Setting the share of Zn replaced by Mg to reach a chosen density in ZnO (rock salt)

We want to find the share of Zn replaced by Mg at which the density of ZnO (rock salt) reaches 7.0 g/cm³, within 0.2 g/cm³. We answer this with calculations using PBEsol in VASP 6.6.1. The runs are limited to 0, 25, 50, 75 and 100 %.

We begin with a run at 100 %. It gives 3.6 g/cm³. The search started at one end of the range, and the result was too low. That leaves only the settings on one side. I chose 50 % for the next run. The result was 5.3 g/cm³. The last step went the right way, but not far enough. So we go further, to 25 %. This gives 6.1 g/cm³. The result moved toward the target but fell short. We take a further step, to 0 %, and get 6.9 g/cm³. This is within the tolerance of the target, so the search ends.

The table below lists all runs in the order they were made.

| share replaced (%) | density (g/cm³) |
|---|---|
| 100 | 3.6 |
| 50 | 5.3 |
| 25 | 6.1 |
| 0 | 6.9 |